### Screening crystals of space group P3m1 for a wanted minimum optical phonon frequency

Question: which of 10 crystals of space group P3m1 has a minimum optical phonon frequency of 33.35 cm⁻¹, within 1.00 cm⁻¹? The minimum optical phonon frequency is calculated for one candidate at a time, with GFN1-xTB in tblite. Earlier calculations give the bulk modulus of each candidate:

```json
[
  {"candidate": "Si4GeSn", "bulk modulus (GPa)": 72},
  {"candidate": "Ge4SnC3", "bulk modulus (GPa)": 107},
  {"candidate": "W2Mo2SeS7", "bulk modulus (GPa)": 58},
  {"candidate": "Al4Ga2As5P", "bulk modulus (GPa)": 64},
  {"candidate": "Si4Ge3Sn5", "bulk modulus (GPa)": 61},
  {"candidate": "Si5Ge6Sn", "bulk modulus (GPa)": 72},
  {"candidate": "TaWMo2S8", "bulk modulus (GPa)": 58},
  {"candidate": "Al2InAsP4", "bulk modulus (GPa)": 67},
  {"candidate": "NbMo3Se4S4", "bulk modulus (GPa)": 51},
  {"candidate": "Al3BAs2P2", "bulk modulus (GPa)": 82}
]
```

For crystals of space group P3m1, earlier results link a higher bulk modulus with a higher minimum optical phonon frequency in most cases. Candidates are picked with this in mind.

Starting with Si4GeSn, the minimum optical phonon frequency comes out at 42.37 cm⁻¹.

To bring the value down, Al4Ga2As5P is chosen (bulk modulus 64 GPa, lower). Result: 32.98 cm⁻¹.

It meets the target of 33.35 cm⁻¹. This is the crystal sought.